Finding the pressure that gives YAl4BN6 (P3m1) a desired density

At which pressure does the density of YAl4BN6 (P3m1) come to 3.790 g/cm³, within a tolerance of 0.010 g/cm³? To answer this, a series of PET-OMat-S calculations was run in UPET. Calculations are available only at 0, 3, 6 and 12 GPa, so the answer can be given only in terms of these settings.

The first run, at 0 GPa, gives 3.663 g/cm³. The value obtained so far is too low, and since pressure raises the density, the next run was placed at 3 GPa, which gave 3.726 g/cm³. The last two runs, joined by a straight line, suggest that the target lies at about 6.0 GPa. The next run therefore uses 6 GPa, the nearest setting available, and gives 3.787 g/cm³. This falls within the tolerance around the target of 3.790 g/cm³, so the search closes after three runs.